The question was at which biaxial strain in the (001) plane the density of Cs3Cu8Se6 (C2/m) comes to 5.94 g/cm³, within 0.01 g/cm³. We answered it with PET-OMat-S calculations in UPET. Only the settings -0.5, 0, +0.5 and +1 % can be computed.

The first run, at 0 %, gave 5.89 g/cm³. So far the result is too low. It is known that stretching a crystal usually lowers its density. The search therefore moves to -0.5 %. There the value is 5.94 g/cm³. This lies within the tolerance of the target value. No further runs are needed.